## Screening crystals of space group I4/mmm for a chosen density

I searched 15 crystals of space group I4/mmm for one with a density of 7.8 g/cm³, allowing 0.2 g/cm³ either way. The density of each candidate came from a separate PBEsol calculation in the unnamed code. For each candidate, the mean atomic mass is already known, as listed below.

```
candidate      mean atomic mass (u)
CoPd8                        101.14
Li2La2Si3O10                  31.53
Eu2HgTe2Se                   139.78
SrGe4                         75.63
BaCu2As2                      82.85
TiVGe                         57.15
Ti8Cr                         48.33
TiCo2Si2                      44.38
K2Na3Cl5                      32.44
EuFe2As2                      82.70
Ta2FeRuPb4O12                 76.98
Sr2Ti2As2OF2                  52.76
Ba4ZrHfPb2O12                 71.27
YNi2Si2                       52.49
SrVP2                         50.13
```

A helpful pattern from earlier work on crystals of space group I4/mmm is that those with a higher mean atomic mass mostly have a higher density. We can use that to decide which candidate to try.

The first candidate is TiVGe, and its density comes out at 6.5 g/cm³. This is less than the target, which points toward a higher mean atomic mass. Ba4ZrHfPb2O12, with 71.27 u, gives 7.9 g/cm³. That is close enough to 7.8 g/cm³, so the search stops with this crystal.